## Search among crystals that contain lanthanum for a target formation energy

Of 9 crystals that contain lanthanum, one was sought with a formation energy of -0.518 eV/atom, within 0.100 eV/atom. The formation energy was calculated candidate by candidate, using PBEsol in SIESTA. Earlier calculations had given the mean nearest-neighbour distance for every candidate. These values are listed below.

```json
[
  {"candidate": "NaLaZr2O6", "structure": "Imm2", "mean nearest-neighbour distance (Å)": 2.1441},
  {"candidate": "NaLaSn2O6", "structure": "P4/mmm", "mean nearest-neighbour distance (Å)": 2.1949},
  {"candidate": "LaAu2B2", "structure": "I4/mmm", "mean nearest-neighbour distance (Å)": 2.2896},
  {"candidate": "La3InC", "structure": "Pm-3m", "mean nearest-neighbour distance (Å)": 2.8098},
  {"candidate": "RbLaAsCl", "structure": "R3m", "mean nearest-neighbour distance (Å)": 3.0872},
  {"candidate": "LaRu2SbO6", "structure": "R3", "mean nearest-neighbour distance (Å)": 2.0919},
  {"candidate": "LaAl4", "structure": "I4/mmm", "mean nearest-neighbour distance (Å)": 2.7352},
  {"candidate": "NaLaHf2O6", "structure": "P4/mmm", "mean nearest-neighbour distance (Å)": 2.1909},
  {"candidate": "LaAl2", "structure": "cubic Laves", "mean nearest-neighbour distance (Å)": 3.0141}
]
```

Earlier results for crystals that contain lanthanum showed that those with a larger mean nearest-neighbour distance mostly had a higher formation energy. This guided the choice of candidates.

Started with NaLaHf2O6, which gave -3.480 eV/atom. Since the value was too low, the next candidate needed a larger mean nearest-neighbour distance. LaAl2, at 3.0141 Å, was run and gave -0.490 eV/atom. The value fell within the tolerance, so the search ended with this crystal.